Finding the biaxial strain in the (001) plane that gives TiPdSi2 (Pmn2_1) a chosen mean nearest-neighbour distance

We asked at which biaxial strain in the (001) plane the mean nearest-neighbour distance of TiPdSi2 (Pmn2_1) reaches 2.549 Å, to within 0.004 Å, and answered this with PBE calculations in Quantum ESPRESSO 7.5. Only the settings -4.5, -3, -1.5 and 0 % are accessible in these calculations.

The search begins at -4.5 %, with a result of 2.471 Å.

Our value is too low. We know that stretching a crystal usually moves its atoms apart, so the next setting to try is -1.5 %, and it yields 2.526 Å.

Fitting a straight line to the last two points gives an estimate of about -0.2 %. The next run is at the nearest available setting, 0 %, and gives 2.549 Å.

The result falls within the tolerance, which completes the search after three runs.